At which biaxial strain in the (0001) plane does the mean nearest-neighbour distance of YAlSe3 (R32) come to 2.601 Å, within 0.001 Å? This is determined with PBEsol in VASP. No settings other than -3, -2, -1 and 0 % were considered in the runs.

A first run at 0 % gives 2.625 Å.

The result is too high, and stretching a crystal usually moves its atoms apart. The next setting is therefore -2 %, for which 2.608 Å is obtained.

A straight line through the last two runs reaches the target at about -2.8 %. The nearest available setting, -3 %, gives 2.601 Å.

This is within the tolerance, and the search is ended.

For reference, the runs are collected below in chronological order.

| strain (%) | mean nearest-neighbour distance (Å) |
|---|---|
| 0 | 2.625 |
| -2 | 2.608 |
| -3 | 2.601 |